The aim is to find, among 10 films that contain selenium, a crystal whose electron affinity is within 0.05 eV of 3.77 eV. Each candidate is calculated in turn with PBEsol in VASP. Earlier calculations give the following values of band gap for the candidates.

```
candidate         crystal structure                    film  band gap (eV)
Sn3Te2Se(11-20)               P-3m1                   8.7 Å          0.449
Mg3TeSeS(11-20)                P3m1                   6.4 Å          2.336
GeSe2(010)                     Fdd2                  15.7 Å          1.320
Te2Se(100)                       C2                  14.4 Å          0.468
Zn5Te2Se3(100)                 Imm2                   8.2 Å          1.842
Pb5SeS4(11-20)                 R-3m                   4.2 Å          1.689
ZnHgTeSe(11-20)                 R3m                   4.3 Å          1.600
Sc2BiSeBrO3(101)                  –  7 Å, Se at the surface          2.584
PbSe(110)                 rock salt                  13.1 Å          0.738
TeSe5(100)                       C2                   5.3 Å          0.440
```

Earlier results for films that contain selenium show that those with a larger band gap mostly have a smaller electron affinity, which guides the choice. For the first candidate, Zn5Te2Se3(100), the electron affinity is 3.64 eV. This is too low, so a crystal with a smaller band gap follows: Pb5SeS4(11-20) (1.689 eV), which gives 3.13 eV. The result for Pb5SeS4(11-20) runs against the rule of thumb and lies further from the target, so more than the band gap matters. We continue. Being too low, the result calls for a smaller band gap. PbSe(110), with 0.738 eV, gives 3.97 eV. A larger band gap should lower the result, so GeSe2(010) (1.320 eV) is calculated next, giving 4.50 eV. Contrary to the rule of thumb, the result moved away from the target with GeSe2(010). Factors other than the band gap play a role, and we go on. Since the result is too high, we turn to a larger band gap and take ZnHgTeSe(11-20) (1.600 eV). It gives 3.78 eV. ZnHgTeSe(11-20) gives 3.78 eV, which meets the target of 3.77 eV after five runs.